At which strain along [001] under uniaxial stress does the density of In6AsP5 (Cm) reach 4.842 g/cm³, to within 0.004 g/cm³? Calculations with PET-MAD-S 1.6 in UPET answer this. No setting other than -2, -1, 0, +1 and +2 % can be run.

First run at 0 %: the result is 4.862 g/cm³. +2 % is tried next because the value so far is too high and stretching a crystal usually lowers its density. The result is 4.820 g/cm³. On a linear estimate the target lies at about +1.0 %. The nearest setting that can be used is +1 %. It gives 4.840 g/cm³. The result is within the tolerance. The search is complete after three runs.